**Which of the crystals that contain germanium comes closest to the wanted density**

Among 11 crystals that contain germanium, one is sought whose density equals 4.96 g/cm³ to within 0.30 g/cm³. Candidates are calculated one by one with r2SCAN in the unnamed plane-wave code.

The candidates and their known mean atomic masses are listed here.

| candidate | mean atomic mass (u) |
|---|---|
| Si3Ge2Sn2C3 (R3m) | 50 |
| Si8Ge2SnC (P1) | 42 |
| KGeI3 (R3m) | 98 |
| ZrNiGe (P6_3mc) | 74 |
| TaVGe (I4/mmm) | 102 |
| Ge4Sn (I-4m2) | 82 |
| TaVGe (P4/nmm) | 102 |
| Zr4SiGe7 (Cm) | 75 |
| Si4GeC3O16 (C2) | 20 |
| Ge2Sn3C (Cm) | 86 |
| MgGeP2 (Pna2_1) | 40 |

Earlier results for crystals that contain germanium show that those with a higher mean atomic mass mostly have a higher density. This guides the choice.

1. Starting with MgGeP2, the result is 2.98 g/cm³.
2. This is too low, so a crystal with a higher mean atomic mass is next: Si3Ge2Sn2C3, with 50 u. It gives 4.98 g/cm³.

This crystal is the one sought, and the search ends.